Finding the share of Si replaced by Sn that gives Si3GeO8 (P2/m) a target volume per atom

This search aims to find the share of Si replaced by Sn at which Si3GeO8 (P2/m) attains a volume per atom of 10.420 Å³, to within 0.200 Å³, using PBEsol calculations in the unnamed code. Runs were possible at 0, 33.3, 66.7 and 100 % and at no other settings, which limits the question to these points.

Starting at 0 %, the calculation returns 8.233 Å³. With the first run at a limit of the range and its value too low, the search could move in one direction only. It turned next to 33.3 %, and the result was 9.257 Å³. Drawing a straight line through the last two results places the target near 71 %. The run at 66.7 %, the nearest possible setting, gives 10.353 Å³. That is close enough to the target of 10.420 Å³, and the search is complete after three runs.